Finding the biaxial strain in the (11-20) plane that gives GaN (wurtzite) the maximum zone-centre phonon frequency without LO shift we want

The question here is simple: which biaxial strain in the (11-20) plane gives GaN (wurtzite) a maximum zone-centre phonon frequency without LO shift of 619.9 cm⁻¹, to within 3.0 cm⁻¹? We answer it step by step with PBEsol calculations in VASP. We are limited to a fixed set of settings here, namely 0, +1.2, +2.4 and +3.6 %, so no other values can be chosen.

A first run at +2.4 % returns 640.1 cm⁻¹. This is above the target. To see which way to move, we need a second run, so we try +1.2 % and get 659.0 cm⁻¹. A straight line through the last two runs reaches the target at about +3.7 %. The nearest setting available is +3.6 %, which gives 620.4 cm⁻¹. That is close enough to the target of 619.9 cm⁻¹, and we can stop.